A survey of crystals of three elements in pursuit of a target density

Which of 11 crystals of three elements has a density of 6.6 g/cm³, within 0.1 g/cm³? The density is calculated with rev-vdW-DF2 in CP2K 2026.2, one candidate at a time.

The mean atomic mass is already known for each candidate and is listed in the following table.

```
candidate,structure,mean atomic mass (u)
ZrSn3Se8,P-3m1,89.93
GeSnP2,I-42d,63.32
HgZnTe2,P3m1,130.29
HfTiS4,P2/m,59.10
Zn2TeS,P-4m2,72.60
LiInF4,Cmmm,32.96
LiZnP,half-Heusler,34.43
SiSnTe,P4/nmm,91.46
WSnSe4,P3m1,103.07
Ba4BiAs,Cmcm,138.87
B2AsN,P-6m2,27.64
```

The choice of candidates is guided by a trend seen in earlier results for crystals of three elements, in which a higher mean atomic mass is mostly accompanied by a higher density.

The first candidate is ZrSn3Se8, whose density comes out as 5.6 g/cm³. Since the value is too low, the next candidate should have a higher mean atomic mass. HgZnTe2, with 130.29 u, gives 6.5 g/cm³. This is the crystal the search was meant to find, and it took two runs to reach it.